## Biaxial strain in the (001) plane and the strain normal to the plane of Si3Sn (P-4m2)

This search determines the biaxial strain in the (001) plane that brings the strain normal to the plane of Si3Sn (P-4m2) to -1.766 % (tolerance 0.200 %). Each run is a PBE calculation in CP2K. Runs are available only at -3, -1.5, +1.5 and +3 %.

The search starts at +1.5 %, where the value is -1.127 %.

Because a crystal that is stretched in a plane usually gets thinner across it, a value that is too high calls for a move toward +3 %. That run gives -2.242 %.

The target of -1.766 % lies between the results for the neighbouring settings +1.5 % and +3 %, but neither is within the tolerance. The closest is +3 %, with -2.242 %. A straight line between the two results reaches the target at about +2.4 %.